We seek a crystal with a mean nearest-neighbour distance of 3.103 Å, within 0.020 Å, among 15 crystals that contain selenium. Each candidate is calculated in turn with PET-OMat-S, using UPET.

The mean atomic mass of each candidate needs no new calculation. It is given in the table below.

```
candidate,mean atomic mass (u)
SrZrSe3 (P6_3/mmc),83
Sn3PbSe8 (Cmmm),100
Ge4Te2SeS (C2/m),82
ZnCu2SnTeSe2S (P1),79
Cd5Te2Se2S (Cm),101
Cd3HgSe4 (Pc),107
Zn6Cd2Te2SeS5 (Cmm2),69
Cd4SeS3 (Pm),78
SnPb2TeSe2 (Immm),136
MgCuSe2 (Pmn2_1),61
Cd3Te2Se (Imm2),112
MgZnSe2 (Pmc2_1),62
GaMo4Se8 (F-43m),83
LiCoSeO (R3m),40
Cu3AsSe4 (Pmm2),73
```

The choice among candidates rests on a trend seen earlier for crystals that contain selenium. There, a larger mean nearest-neighbour distance mostly accompanies a higher mean atomic mass.

First, Cd4SeS3 is examined. Its mean nearest-neighbour distance is 2.583 Å.

The target lies above this value. The next crystal should have a higher mean atomic mass, and SnPb2TeSe2, at 136 u, is chosen. Its result is 3.091 Å.

This is the crystal that was looked for. No further candidate needs to be examined.